Here the goal is a density of 13.549 g/cm³ for Co5IrWMo (Amm2), to within 0.040 g/cm³, by adjusting the share of Co replaced by Cu. I did the calculations with PBEsol in VASP 6.6.1. The only settings I can do runs at are 0, 20, 60, 80 and 100 %.

First I tried 80 %. That gives 12.804 g/cm³.

That is too low, and one run doesn't tell me which way to go, so I made a second run at 60 %. It gives 13.012 g/cm³.

A straight line through the last two runs reaches the target at about 8 %. The nearest setting I can use is 0 %, which gives 13.559 g/cm³.

This is close enough to 13.549 g/cm³, so no further runs were needed.